To find the share of Na replaced by Ag that gives NaAlO2 (R-3m) a lattice parameter c of 17.04 Å (within 0.08 Å), we ran a series of PBEsol calculations in VASP. For this question, the choice is limited to 0, 33.3, 66.7 and 100 %, since those are the only settings at which runs are possible.

We start at 100 %. This gives 17.59 Å.
Starting from an extreme setting, the first result was too high. Settings on that side are exhausted by definition, so we move inward to 66.7 %. The result there is 17.02 Å.
That result is close enough to the target, and the search ends.
By interpolation between the runs, the value would hit 17.04 Å exactly at roughly 67.9 %.